Screening crystals of space group I-42d by band gap

Among 11 crystals of space group I-42d, one with a band gap of 1.14 eV is sought, within 0.10 eV. The candidates are calculated one by one with r2SCAN-L in VASP 6.6.1.

For reference, the table gives the volume per atom of all candidates. The numbers are from earlier calculations.

\begin{tabular}{lr}
\hline
candidate & volume per atom (Å³) \\
\hline
MgHgTe2 & 34.7 \\
AlCuTe2 & 27.5 \\
ZnBeO2 & 9.1 \\
ZnBeS2 & 16.8 \\
GePbP2 & 23.9 \\
MgHgS2 & 24.3 \\
CdGeP2 & 22.7 \\
GeSnP2 & 22.9 \\
MgGeP2 & 21.9 \\
ZnGeAs2 & 22.8 \\
CuPN2 & 9.6 \\
\hline
\end{tabular}

Among crystals of space group I-42d, a larger volume per atom usually goes with a smaller band gap. The search uses this to pick the next candidate.

1. First, MgGeP2 is calculated. It gives 1.69 eV.
2. The result is above the target. The next candidate should have a larger volume per atom. That is MgHgS2, at 24.3 Å³, which gives 1.50 eV.
3. By a straight line through the last two results, the target lies near a volume per atom of 28.8 Å³. The next candidate is AlCuTe2, with 27.5 Å³. It gives 1.47 eV.
4. The last result is too high. A larger volume per atom should help, so MgHgTe2 (34.7 Å³) is calculated. It gives 1.10 eV.

This crystal is the one that was searched for.